Target: a band gap of 3.502 eV for RbLaS2 (R-3m), within 0.009 eV. Calculations with HSE06@PBE in GPAW 26.7.0 search over biaxial strain in the (0001) plane. The geometries come from an earlier relaxation with PBE. Runs can be made at -2, -1, 0, +1 and +2 % and at no other settings.

Run one: 0 %, with 3.553 eV. Too high so far. With a single run the direction is unknown, so -2 % is tried next: 3.445 eV. A linear estimate from the last two runs puts the target near -0.9 %. The closest setting, -1 %, yields 3.503 eV. This is within tolerance of the target, 3.502 eV, and the search ends after three runs.